### Screening crystals of space group P2_1/c by band gap

Which of these 8 crystals of space group P2_1/c has a band gap of 1.850 eV, within 0.090 eV? We find out by calculating one candidate after another with PW91 in VASP 6.6.1. The crystal structures were relaxed beforehand with PBEsol, a different method from the one used here.

Each candidate with its mean atomic mass, which we already have:

```
candidate  mean atomic mass (u)
LaScAl2O6                 33.38
ScAl2InO6                 30.97
LuScAl2O6                 36.99
YScAl2O6                  28.38
GeSnO4                    42.56
SiGeO4                    27.45
ZrSe2                     83.06
ScAl2BiO6                 40.39
```

For crystals of space group P2_1/c, earlier results point one way: a higher mean atomic mass mostly comes with a smaller band gap. The choice of candidate follows this. The first crystal calculated is LuScAl2O6. Result: 3.261 eV. The result is above the target, so we move to a higher mean atomic mass. GeSnO4 has 42.56 u and gives 1.156 eV. On a straight line through the last two points, the target needs a mean atomic mass of roughly 40.72 u. Nearest among those left: ScAl2BiO6, at 40.39 u. It gives 1.834 eV. That fits, so the search stops with this crystal after three runs.